### Reaching a wanted strain normal to the plane in Ba2TiSnO6 (P4/mmm): a scan of the biaxial strain in the (001) plane

Using PET-OMat-S in UPET, we search for the biaxial strain in the (001) plane that gives Ba2TiSnO6 (P4/mmm) a strain normal to the plane of 0.7 %, within 0.1 %. At settings other than -1, -0.5, +0.5 and +1 %, no runs could be done.

The first run, at -0.5 %, gives 0.4 %.
Up to this point the value was too low. It is known that a crystal that is stretched in a plane usually gets thinner across it, so the search moved to -1 % and obtained 0.7 %.
The result lies close enough to 0.7 % to count as a match, and the search stopped here.